I looked for a crystal among 12 crystals that contain tin whose maximum zone-centre phonon frequency without LO shift is 328.17 cm⁻¹ to within 30.00 cm⁻¹, computing one at a time with r2SCAN in VASP 6.6.1. Previous calculations provide the volume per atom for each candidate, listed below.

<table>
<tr><th>candidate</th><th>structure</th><th>volume per atom (Å³)</th></tr>
<tr><td>PbSnS2</td><td>R-3m</td><td>25.627</td></tr>
<tr><td>SiSn</td><td>wurtzite</td><td>27.180</td></tr>
<tr><td>ZrTiPd2Sn2</td><td>P-4m2</td><td>20.579</td></tr>
<tr><td>SiSnC2</td><td>P6_3mc</td><td>13.172</td></tr>
<tr><td>YSn2</td><td>cubic Laves</td><td>27.225</td></tr>
<tr><td>GaSnPbH</td><td>P3m1</td><td>21.450</td></tr>
<tr><td>Si3Ge2Sn</td><td>P3m1</td><td>23.208</td></tr>
<tr><td>SiSn6O8</td><td>F-43m</td><td>18.528</td></tr>
<tr><td>SiSn</td><td>P-3m1</td><td>27.128</td></tr>
<tr><td>MnPtSn</td><td>half-Heusler</td><td>19.945</td></tr>
<tr><td>Cd3SnTeSe3</td><td>P3m1</td><td>32.202</td></tr>
<tr><td>BaSnSO6</td><td>F-43m</td><td>12.142</td></tr>
</table>

Going by past results for crystals that contain tin, those with a larger volume per atom mostly show a lower maximum zone-centre phonon frequency without LO shift, and the candidate is chosen accordingly.

The first candidate is SiSn6O8, with a maximum zone-centre phonon frequency without LO shift of 835.75 cm⁻¹. Above the target. A larger volume per atom is tried with SiSn (P-3m1) (27.128 Å³), which gives 458.06 cm⁻¹. Joining the last two results by a straight line, the target falls at a volume per atom of about 30.086 Å³. Next is Cd3SnTeSe3, at 32.202 Å³: 177.50 cm⁻¹. Linear estimate: the target sits at a volume per atom near 29.477 Å³. Of the remaining candidates, YSn2 (27.225 Å³) is closest, giving 175.43 cm⁻¹. That went against the rule of thumb: YSn2 is further from the target, so more than the volume per atom matters. As the value fell short of the target, SiSn (wurtzite), whose volume per atom is smaller at 27.180 Å³, was calculated next and gave 348.91 cm⁻¹. It matches 328.17 cm⁻¹, which ends the search after five runs.